Volume per atom of GaInCu2O4 (Pmma) as a function of strain along [001] under uniaxial stress: locating a target value

The aim is to find the strain along [001] under uniaxial stress at which the volume per atom of GaInCu2O4 (Pmma) reaches 13.06 Å³, to within 0.02 Å³. This is answered with PBE calculations in VASP 6.6.1. The set of permitted settings is limited to 0, +1.5, +3 and +4.5 %, and any run must use one of these.

Starting at +4.5 % yields 13.16 Å³. It is known that stretching a crystal usually gives it more volume. With the present value too high, the search therefore moves to +1.5 %, which returns 12.95 Å³. On a linear estimate from the two most recent runs, the target lies near +3.1 %. A run at +3 %, the nearest available setting, gives 13.05 Å³. The result is within tolerance, which concludes the search.